This section identifies which of 10 crystals that contain nickel reaches a volume per atom of 10.28 Å³ to within 0.30 Å³. Each candidate is calculated in turn with PBE+U in VASP 6.6.1.

Below, each candidate is listed with its known mean atomic mass.

| candidate | structure | mean atomic mass (u) |
|---|---|---|
| SmGd2Fe6Ni3 | R-3m | 81 |
| LiMn4Ni3O12 | R-3 | 30 |
| Ca2FeNi3O8 | Pc | 31 |
| Li2Cr3NiO8 | R-3m | 25 |
| TlNiSbO4 | R-3 | 64 |
| GdNi4Si2 | P4_2/mnm | 64 |
| KNiSnO4 | Pnma | 40 |
| Cs4BaNi3F12 | R-3m | 54 |
| EuYNi2B8 | I4/mmm | 37 |
| AlNi2F9 | P-3m1 | 26 |

Among crystals that contain nickel, a higher mean atomic mass mostly goes with a larger volume per atom, according to earlier results. The search uses this trend.

We start with Cs4BaNi3F12, which gives 19.20 Å³.

Being above the target, the result calls for a lower mean atomic mass. The next candidate, Li2Cr3NiO8 at 25 u, gives 10.32 Å³.

This crystal meets the target, and no further candidates are examined.